**HfC (rock salt): determination of the strain along [001] under uniaxial stress that yields a specified uniaxial stress**

The aim is to find the strain along [001] under uniaxial stress at which the uniaxial stress of HfC (rock salt) reaches 11.48 GPa, within 1.00 GPa. This is determined by calculations with PBE in VASP 6.6.1. Of all conceivable settings, runs are possible only at -3, -1.5, +1.5 and +3 %.

The first run, at -3 %, gave -16.61 GPa. Because more stretching needs more tensile stress, a result that is too low indicates on which side the next setting lies. -1.5 % was therefore run, giving -7.60 GPa. A straight line through the last two runs reaches the target at about +1.7 %. The nearest available setting, +1.5 %, gave 6.48 GPa. A linear estimate from the last two results places the target near +2.6 %. The closest available setting is +3 %, which gave 12.03 GPa. With this result inside the tolerance, the search was concluded after four runs.